This section records a search for the pressure at which the band gap of MgZnO2 (R3m) equals 2.004 eV to within 0.006 eV. All runs used r2SCAN in VASP 6.6.1. The crystal structures come from an earlier relaxation with PBEsol. Calculations are possible at 0, 2, 4, 6 and 8 GPa only, and at no other setting.

I started at 0 GPa, which gives 1.976 eV.

My first run used a setting at one end of the range, and its value came out too low. That leaves only the settings on one side, so I ran 2 GPa next. It gives 2.006 eV. This is within the tolerance, so I ended the search here.